Among 10 crystals of two elements, the aim is one with a maximum zone-centre phonon frequency without LO shift of 447.1 cm⁻¹, give or take 10.0 cm⁻¹. The maximum zone-centre phonon frequency without LO shift is calculated with PBE+D3(BJ) in SIESTA for one candidate after another. The table below lists the volume per atom of each candidate, taken from earlier calculations.

| candidate | volume per atom (Å³) |
|---|---|
| NaF (rock salt) | 12.5 |
| BaS (rock salt) | 32.5 |
| GaAs (zinc blende) | 23.4 |
| Sn3N4 (P6_3/m) | 17.2 |
| GaAs (wurtzite) | 23.4 |
| InTe (P6_3/mmc) | 36.1 |
| InSb (wurtzite) | 35.5 |
| Li3Bi (Fm-3m) | 17.7 |
| AlP (zinc blende) | 20.5 |
| InAs (wurtzite) | 28.8 |

Among crystals of two elements, a larger volume per atom has mostly gone together with a lower maximum zone-centre phonon frequency without LO shift in earlier results, and that pattern guides the search. The search starts with InSb, which gives 181.5 cm⁻¹. To bring the value up, a crystal with a smaller volume per atom is chosen: GaAs (zinc blende), at 23.4 Å³. It gives 269.2 cm⁻¹. Below the target, then. Next in line is Sn3N4, chosen for its smaller volume per atom of 17.2 Å³, and it gives 749.7 cm⁻¹. A straight line through the last two results puts the target at a volume per atom of about 21.1 Å³. Of the candidates left, AlP comes nearest (20.5 Å³), and it gives 449.8 cm⁻¹. This crystal fits, and the search ends here.